In-plane stress of Sn3TeSe5 (R3) as a function of biaxial strain in the (0001) plane

The question is: what biaxial strain in the (0001) plane brings the in-plane stress of Sn3TeSe5 (R3) to 0.797 GPa, to within 0.200 GPa? The calculations use r2SCAN+rVV10+SOC in the unnamed code. Only the following settings can be used in a run: -1.5, -0.75, +0.75 and +1.5 %.

At −0.75 %, the first run gives −0.927 GPa. At this point the result is too low. It is known that more stretching needs more tensile stress. Applying this, the next setting is +0.75 %, and the run gives 0.853 GPa. This lies within the tolerance around the target, and the search is complete after two runs. If we interpolate between the runs, the setting for exactly 0.797 GPa is about +0.703 %.